PBEsol calculations with VASP 6.6.1 locate the biaxial strain in the (001) plane giving Sc2GaInO6 (Cm) a band gap of 3.242 eV (tolerance 0.010 eV). The accessible settings are restricted to -1.2, 0, +1.2 and +2.4 %.

A first calculation at 0 % yields 3.341 eV.

Too high, but the trend is not yet known. A second run at -1.2 % yields 3.419 eV.

Linear estimation puts the target at about +1.5 %. The nearest setting available is +1.2 %, giving 3.243 eV.

This is within tolerance of the target, and no further runs are needed.